### Target volume per atom for Al2GaAs2P (P3m1): search over strain along [0001] under uniaxial stress

For Al2GaAs2P (P3m1), the strain along [0001] under uniaxial stress giving a volume per atom of 22.03 Å³ within 0.01 Å³ is located by calculations with PBEsol in Quantum ESPRESSO. Calculations are available only at the following settings: -1, -0.5, 0, +0.5 and +1 %.

The search starts at 0 %, with a result of 21.97 Å³. It is known that stretching a crystal usually gives it more volume. As the value was too low, the search moved to +0.5 %, and the result was 22.04 Å³.

This is within the tolerance, and the search was stopped after two runs. Between the runs, the interpolated setting for exactly 22.03 Å³ is about +0.429 %.